Calculations with EAM, performed in LAMMPS, are used to determine the share of Ni replaced by Pd at which the lattice parameter a of Fe2CoNi (Pmma) equals 5.0900 Å to within 0.0080 Å. Calculations are available only at the following settings: 0, 25, 50 and 75 %.

Starting at 0 %, one obtains 5.0295 Å.

The initial calculation was made at an extreme setting and produced a value below the target. This leaves only settings on one side, and the search proceeds to 50 %, for which the result is 5.1427 Å.

The last two results, joined by a straight line, point to about 27 %. Calculation at the nearest available setting, 25 %, returns 5.0889 Å.

The target of 5.0900 Å is thereby met within the tolerance, and the search stops here.